## A search over indium-doped crystals that contain tin for a chosen value of change in volume per atom

Our task is to find, among 11 indium-doped crystals that contain tin, a crystal whose change in volume per atom is 1.33 %, within 0.10 %. Each candidate is calculated in turn with PBE, using the unnamed plane-wave code.

Earlier calculations have already provided the distance to the site's neighbours for all candidates. They are collected in the following table.

```
candidate	crystal structure	defect	mean distance to neighbours (Å)
Mg6AlSn	P-6m2	In-doped, cell of 24 atoms	3.1661
SnPb3Te3Se	P4/mmm	In-doped, cell of 32 atoms	3.1942
SiSn	R3m	In-doped, cell of 30 atoms	2.7805
Ag6SnSb	Pmm2	In-doped, cell of 32 atoms	3.0145
ZnSnAs2	P-4m2	In-doped, cell of 32 atoms	2.6682
SiGeSn2O8	Cmm2	In-doped, cell of 48 atoms	2.1300
Zn2SiSnO6	R3	In-doped, cell of 40 atoms	2.1322
Mg2SiSnO6	R3	In-doped, cell of 40 atoms	2.1596
SiGe4Sn3	Cm	In-doped, cell of 32 atoms	2.6711
Si4GeSnC4	Cm	In-doped, cell of 30 atoms	2.2048
Cd2Sn2AsP3	C2	In-doped, cell of 32 atoms	2.6334
```

Among indium-doped crystals that contain tin, a larger distance to the site's neighbours has mostly gone together with a smaller change in volume per atom in earlier results, and this guides our choice.

1. Starting with In-doped Mg2SiSnO6, we obtain 4.84 %.
2. Since we are above the target, we choose a crystal with a larger distance to the site's neighbours. In-doped Ag6SnSb, at 3.0145 Å, gives -0.28 %.
3. By a straight-line estimate, we want a distance to the site's neighbours of about 2.7457 Å. The remaining candidate closest to this is In-doped SiSn, at 2.7805 Å, and it gives 1.74 %.

After three runs, the search ends without a match. Taken together, the results so far and the rule that guided the search place the wanted crystal at a distance to the site's neighbours between 2.7805 Å and 3.0145 Å, yet none of the untried candidates falls in that range. The closest result was that of In-doped SiSn, at 1.74 %.